The question is at which biaxial strain in the (0001) plane the density of MnCo3 (R-3m) reaches 8.855 g/cm³, within 0.009 g/cm³. I answered it with PBEsol calculations in GPAW. We can only run at -1.5, -1, -0.5 and 0 %, which means the closest match among those is the best we can report.

First run: 0 %, giving 8.741 g/cm³.

The current value is too low, and stretching a crystal usually lowers its density. That makes -1 % the sensible next step. It gave 8.861 g/cm³. That's within the tolerance, so the search is done.